# Tuning the strain normal to the plane of AuBr (P4_2/ncm) by biaxial strain in the (001) plane

At which biaxial strain in the (001) plane does the strain normal to the plane of AuBr (P4_2/ncm) reach 1.0 %, within 0.2 %? This was determined by rev-vdW-DF2 calculations in CP2K. Results can be obtained at -1.6, -0.8, +0.8 and +1.6 %, but not at intermediate or further settings.

The search begins at +1.6 %, where the result is −1.9 %. The result up to this point is too low. Given that a crystal that is stretched in a plane usually gets thinner across it, the setting −0.8 % is taken next, and it gives 0.9 %. As this lies within the tolerance around the target value, 1.0 %, the search stops here after two runs.